You wanted to know at which biaxial strain in the (0001) plane Zn3CdS4 (P3m1) has a volume per atom of 20.15 Å³, to within 0.06 Å³. I ran PBEsol in VASP at several settings to find out. Only -1.5, 0, +1.5 and +3 % are available as settings for these runs.

First I tried 0 % and got 20.54 Å³.
With the current value too high, and given that stretching a crystal usually gives it more volume, the sensible next step was -1.5 %. It produced 20.13 Å³.
This lands close enough to the target of 20.15 Å³, and the search ended after two runs.